**How the biaxial strain in the (0001) plane can be chosen to give TaAs (WC type) a required minimum optical phonon frequency**

Our question concerns TaAs (WC type): for which biaxial strain in the (0001) plane is its minimum optical phonon frequency equal to 236.0 cm⁻¹, within a tolerance of 0.5 cm⁻¹? We answer it by calculation, using GPAW 26.7.0 with PBE. The available settings are limited to -1.5, 0, +1.5 and +3 %, and the answer must be sought among these.

A first calculation is made at 0 %. The result is 239.3 cm⁻¹. This is too high. Since a single run does not tell us in which direction to go, we make a second run at +3 %, which gives 231.4 cm⁻¹.

Assuming a straight line through the two most recent points, we expect the target at about +1.3 %. The run at +1.5 %, the nearest available setting, gives 235.9 cm⁻¹. Since this value is close enough to the target of 236.0 cm⁻¹, the search is complete. It took three runs.